This entry determines, by PBEsol calculations in VASP, the shear strain between [1-100] and [11-20] at which AlGa3P4 (R3m) attains a minimum direct gap of 1.517 eV within 0.020 eV. For this question I am restricted to runs at 0, +2.25, +4.5 and +6.75 %.

I start at 0 % and obtain 1.708 eV.

The first run used a setting at one end of the available range, and its result was too high. Only the settings on one side of it are left, so I run +2.25 % next. It gives 1.617 eV.

On a straight line through the last two runs the target lies at about +4.7 %, so I go to +4.5 %, the nearest setting on offer. It gives 1.506 eV.

This run settles the question. The setting +4.5 % gives 1.506 eV.